At which pressure does the volume per atom of Au6Si2C (P-62m) reach 15.6 Å³, within 0.1 Å³? I answer this with PBEsol calculations in VASP. My calculations cover 0, 4, 8, 12 and 16 GPa and nothing else.

The first run, at 0 GPa, gives 16.3 Å³.

The value so far is too high. Since pressure lowers the volume per atom, I moved to 4 GPa, which gave 15.6 Å³. This is within the tolerance, so I stopped after two runs.